**The biaxial strain in the (001) plane at which RbAu (CsCl type) reaches the wanted density**

For RbAu (CsCl type), we want a density of 6.28 g/cm³ (within 0.01 g/cm³) and ask which biaxial strain in the (001) plane gives it. Calculations with PET-OMat-S in UPET 0.3.1 were used to find out. The runs were limited to 0, +0.75, +1.5 and +2.25 %, so no other settings were available to us.

At 0 %, the result is 6.35 g/cm³.
So far the value is too high. We know that stretching a crystal usually lowers its density, so the next step was +0.75 %, which gave 6.28 g/cm³.
We stopped here, since this result is within the tolerance. In total the search took two runs.